I ask which of 11 crystals that contain manganese has a maximum atomic spin moment of 4.210 μB, within 0.100 μB, and calculate the maximum atomic spin moment for one candidate at a time with LDA in SIESTA 5.4.2.

For each candidate, the table gives its volume per atom from earlier calculations.

| candidate | structure | volume per atom (Å³) |
|---|---|---|
| MnHgTeSe | P3m1 | 27.7 |
| MnFe2Co | P4/mmm | 9.7 |
| MnNiSb | half-Heusler | 16.0 |
| Mn2TlS2 | I4/mmm | 16.8 |
| YMn2Al3 | P6/mmm | 16.0 |
| VMnZn6 | P4/mmm | 12.5 |
| Mn2CoGe | F-43m | 11.0 |
| Mn3GaC | Pm-3m | 10.4 |
| MnZn3Be3Co | P-4m2 | 10.1 |
| Mn4Te3Se | Pm-3m | 20.3 |
| Mn2TeSe | P-6m2 | 18.7 |

Among crystals that contain manganese, a larger volume per atom has mostly gone with a larger maximum atomic spin moment in earlier results. I let this guide which candidate to try.

The first candidate is Mn3GaC, and its maximum atomic spin moment comes out as 1.203 μB. Too low. I therefore pick Mn4Te3Se, whose volume per atom is larger at 20.3 Å³, and obtain 4.193 μB. This crystal fits 4.210 μB, and it ends the search after two runs.